Which of 13 crystals of space group I4/m has a density of 11.501 g/cm³, within 0.600 g/cm³? To answer this, candidates are calculated one after another with PBE in the unnamed code. Each candidate's mean atomic mass is known in advance and is given in the following table.

```
candidate	mean atomic mass (u)
Hf4Si	148
WMo4	114
La2NbO5	56
GeSn4	109
W4Mo	166
Ta4In	168
ScAl4	31
AlRu4	86
NiPt4	168
Ir4Ru	174
SiF5	21
Si4Ge	37
Al4Cu	34
```

The choice was guided by earlier results for crystals of space group I4/m, among which those with a higher mean atomic mass mostly also have a higher density. The first candidate is ScAl4, and its density comes out as 2.867 g/cm³. Too low, so a crystal with a higher mean atomic mass is tried: WMo4, at 114 u, which gives 11.886 g/cm³. This is within the tolerance, and the search ended after two runs with this crystal.